**The lattice parameter a of HfO2 (P2_1/c) as a function of share of Hf replaced by Zr**

The question is this. At which share of Hf replaced by Zr does the lattice parameter a of HfO2 (P2_1/c) reach 5.182 Å, within 0.004 Å? We answer it with calculations using MACE-MPA-0 in MACE 0.3.16. The available settings are limited to 0, 25, 50, 75 and 100 %. Other settings cannot be computed.

We start at 75 %. The result is 5.218 Å. We are above the target so far. To learn which way to go, we calculate at 50 % as well, which gives 5.197 Å.

The last two runs define a straight line. It meets the target at about 32 %, so we take the nearest setting, 25 %. The result is 5.182 Å. That value is near enough to the target, so we stop after three runs.